# The transverse speed of sound of crystals of space group P3m1: a targeted search

The question is which of 8 crystals of space group P3m1 has a transverse speed of sound of 3.600 km/s, within 0.080 km/s. We calculate the transverse speed of sound for one candidate at a time, with PET-OMAD-S in UPET.

Previous calculations provide the mean nearest-neighbour distance of all candidates, and we summarise them in the table that follows.

| candidate | mean nearest-neighbour distance (Å) |
|---|---|
| TaNb5CN5 | 2.16 |
| NbW2CN2 | 2.16 |
| MgZn2S3 | 2.34 |
| ZrTaWC3 | 2.22 |
| Mg2Hg2SeS3 | 2.50 |
| MgBeCdS3 | 2.28 |
| Zn4Te2SeS | 2.47 |
| InCuAgPd | 2.69 |

Previous results for crystals of space group P3m1 suggest a rule we can use here: a larger mean nearest-neighbour distance mostly comes with a lower transverse speed of sound. We pick candidates accordingly.

1. The first calculation, for Zn4Te2SeS, gives 2.174 km/s.
2. The result is below the target. We therefore choose a candidate with a smaller mean nearest-neighbour distance, namely TaNb5CN5 (2.16 Å), and obtain 3.738 km/s.
3. The value exceeds the target. A candidate with a larger mean nearest-neighbour distance is ZrTaWC3 (2.22 Å), and its result is 3.655 km/s.

That meets the target of 3.600 km/s, so the search stops with this crystal.